Calculations with MACE-MPA-0 in MACE are carried out at several values of the biaxial strain in the (0001) plane until the volume per atom of TiTaSi2 (R-3m) lies within 0.020 Å³ of 16.463 Å³. Results can be obtained at -1, 0, +1 and +2 % and at no other setting.

The search begins at +2 %, which gives 16.623 Å³.
It is known that stretching a crystal usually gives it more volume. With the current value too high, the appropriate next setting is therefore +1 %, giving 16.470 Å³.
That result lies within the tolerance, and the search is complete.